Which of the point defects in crystals that contain tungsten has the defect formation energy we are after?

We have 12 point defects in crystals that contain tungsten and want one whose defect formation energy is 12.131 eV, give or take 0.300 eV. The defect formation energy is calculated with the unnamed code at the r2SCAN level, one crystal at a time. Earlier calculations give the maximum shift of a host atom for every candidate, as shown here.

```
candidate	crystal structure	defect	max. shift of a host atom (Å)
Nb4WCN4	P3m1	Nb vacancy (site 2 of 4), cell of 39 atoms	0.2
V4W3	I4/mmm	V vacancy (site 2 of 2), cell of 34 atoms	0.1
TiNbAl12W2	I4/mmm	Nb-on-W antisite, cell of 32 atoms	0.0
WSeS	–	S-on-Se antisite, sheet, cell of 36 atoms	0.0
HfTi2WO8	Cmm2	Ti vacancy (site 1 of 2), cell of 23 atoms	0.3
W2MoSeS5	–	S vacancy (site 3 of 5), sheet, cell of 26 atoms	0.1
Nb2WSi3C6	P3m1	Nb-on-W antisite, cell of 48 atoms	0.1
W3MoSi8	Cmmm	W vacancy (site 2 of 2), cell of 35 atoms	0.1
RuWO4	P-42_1m	W vacancy, cell of 23 atoms	0.3
NaTiWO4	–	Na vacancy, sheet, cell of 27 atoms	0.1
Rb2WCl6	Fm-3m	Cl vacancy, cell of 35 atoms	0.3
GaCuW2O8	P2	W vacancy (6-fold site), cell of 23 atoms	0.4
```

Among point defects in crystals that contain tungsten, a larger maximum shift of a host atom has mostly gone with a higher defect formation energy in earlier results, and this helps us decide what to try next. Our first calculation is for the V vacancy in V4W3, and it gives 3.557 eV. Too low. Following the rule of thumb, we move to a larger maximum shift of a host atom and try the W vacancy in GaCuW2O8 (0.4 Å), which gives 12.206 eV. That falls within the tolerance, so the search among the crystals is complete.